At which biaxial strain in the (0001) plane the minimum direct gap of WTeS (P-3m1) comes to 1.49 eV, within 0.01 eV, is settled here by calculations with PBE+D3(BJ) in VASP. Within this work, runs are possible at -2.25, -1.5, -0.75 and 0 % and at no other settings.

At 0 %, the first run yields 1.52 eV. A value that is too high at an end of the range leaves just one direction to go. So the search moves to -0.75 %. This run gives 1.49 eV. The search is complete after two runs, since -0.75 % gives 1.49 eV, which meets the target.